### Searching crystals of space group P1 for a target band gap

Calculations with vdW-DF-C09 in SIESTA 5.4.2, made for one candidate at a time, are to find which of 9 crystals of space group P1 has a band gap of 0.62 eV, within 0.10 eV.

The volume per atom of every candidate is known from previous calculations and is collected in the following table.

```
candidate      volume per atom (Å³)
ZnAg2GeTe2Se2                  26.6
Sr3CaZn2W2O12                  12.3
Li2ZnGeTe2Se2                  26.6
Si4Ge4SnPb3                    26.9
GeSnS2                         22.1
ZrHf2SnO8                      11.8
SrCa3Zn2W2O12                  11.8
ZnCu2GeTe2Se2                  24.9
Si4Ge4Sn3Pb                    26.4
```

Previous results for crystals of space group P1 show volume per atom and band gap mostly moving in opposite directions, those with a larger volume per atom having a smaller band gap. This guides the selection.

The first candidate is ZnAg2GeTe2Se2, whose band gap comes out as 0.41 eV. The result is too low. The next candidate therefore has a smaller volume per atom: ZnCu2GeTe2Se2, at 24.9 Å³, which gives 0.00 eV. With ZnCu2GeTe2Se2, the value moved away from the target instead of toward it. Evidently the volume per atom is not the only factor, and the search goes on. Since the value is too low, GeSnS2 is chosen next for its smaller volume per atom of 22.1 Å³. It yields 0.67 eV. With this result the search is complete after three runs, and this crystal is the one sought.